This search looks for the biaxial strain in the (0001) plane that gives MgCO3 (R-3c) a mean nearest-neighbour distance of 1.467 Å, within 0.001 Å. All runs use PBE in VASP 6.6.1. The available settings are 0, +1, +2 and +3 %. No others can be run.

The search starts at 0 %, which gives 1.463 Å. The value so far is too low. It is known that stretching a crystal usually moves its atoms apart. So the next setting is +2 %. It gives 1.472 Å.

A straight line through the last two runs reaches the target at about +0.9 %. The nearest available setting is +1 %. It gives 1.467 Å. The target was 1.467 Å. This result is within the tolerance. No further runs are needed.